### Pressure as a route to a target lattice parameter a in Sn (I4_1/amd)

The question here is the pressure at which Sn (I4_1/amd) attains a lattice parameter a of 5.6272 Å, within 0.0100 Å, and it is answered by calculations with PBEsol in the unnamed plane-wave code. Runs could be performed at 0, 2, 4, 6 and 8 GPa and at no other settings.

The first run, at 0 GPa, gives 5.8250 Å. Here the value was too high, and pressure usually shortens the lattice parameters. The next setting chosen on that basis was 2 GPa, giving 5.7639 Å.

On a straight line through the two latest results, the target falls at about 6.5 GPa, and the run at 6 GPa, the nearest available setting, gives 5.6647 Å. The last two runs, joined by a straight line, point to about 7.5 GPa. The closest available setting, 8 GPa, gives 5.6234 Å. Since this is within the tolerance of the target value, the search was complete after four runs.